For GeBiSbS4 (single layer), the band gap should come to 0.67 eV, within 0.01 eV, and the task is to find the biaxial strain in its plane that does this. Calculations are made with LDA in CP2K. Runs are possible only at the following settings: 0, +0.5, +1 and +2 %.

Starting at 0 %, the calculation gives 0.69 eV. The starting point was the extreme setting, and the value it produced was too high. Because no setting lies further out, the remaining candidates are all on one side. Running +1 % gives 0.59 eV.

Between 0 % and +1 % the value passes the target, so +0.5 % is next. It gives 0.64 eV. The search ends without a match. The target of 0.67 eV lies between the results of 0 % and +0.5 %, which are neighbours among the available settings, yet both fall outside the tolerance. 0 % comes closest, at 0.69 eV. Interpolating linearly between the two gives about +0.20 % for the target.

The table below lists all runs described above, in the order in which they were made.

| strain (%) | band gap (eV) |
|---|---|
| 0 | 0.69 |
| 1 | 0.59 |
| 0.5 | 0.64 |